### The biaxial strain in the (001) plane needed for a target density in MnFeNi3Pt3 (P-4m2)

Goal: find the biaxial strain in the (001) plane that brings the density of MnFeNi3Pt3 (P-4m2) to 13.31 g/cm³, give or take 0.04 g/cm³. Method: PBE, code: VASP 6.6.1. Calculations can be done at -3, -1.5, 0, +1.5 and +3 %, and at no other setting.

The first run, at −3 %, gives 14.04 g/cm³.

Our last value was too high, and since stretching a crystal usually lowers its density, we know where to look next. The run at −1.5 % gives 13.83 g/cm³.

We moved in the right direction, just not far enough. The next run is at 0 %, further on, and gives 13.64 g/cm³.

The linear estimate from the two latest results is about +2.6 %. At +3 %, the nearest available setting, the result is 13.30 g/cm³.

That is close enough to 13.31 g/cm³ to count, so the search ends after four runs.

Below is the full list of runs, in the same order as they were made.

<table>
<tr><th>strain (%)</th><th>density (g/cm³)</th></tr>
<tr><td>−3</td><td>14.04</td></tr>
<tr><td>−1.5</td><td>13.83</td></tr>
<tr><td>0</td><td>13.64</td></tr>
<tr><td>3</td><td>13.30</td></tr>
</table>